Screening crystals of space group Ccce for a chosen density of states near the Fermi level

Question: which of the 9 crystals of space group Ccce has a density of states near the Fermi level of 0.431 states/eV per atom, within 0.008 states/eV per atom? I calculate the density of states near the Fermi level with PBEsol in SIESTA 5.4.2, one candidate at a time.

Table of volume per atom for the candidates, taken from earlier calculations:

| candidate | volume per atom (Å³) |
|---|---|
| CuSn4 | 23.65 |
| In4Au | 24.58 |
| PtSn4 | 23.86 |
| Mg4Pd | 21.85 |
| Ag4Au | 18.84 |
| AuSn4 | 25.30 |
| PtSi4 | 15.19 |
| PdSb4 | 24.85 |
| PdSn4 | 23.94 |

Earlier results for crystals of space group Ccce show that those with a larger volume per atom mostly have a higher density of states near the Fermi level. I use this to choose the next candidate. I begin with PtSi4 and get 0.118 states/eV per atom. The result is too low. Next is CuSn4, with a volume per atom of 23.65 Å³, which is larger. It gives 0.434 states/eV per atom. That is the one. I stop here.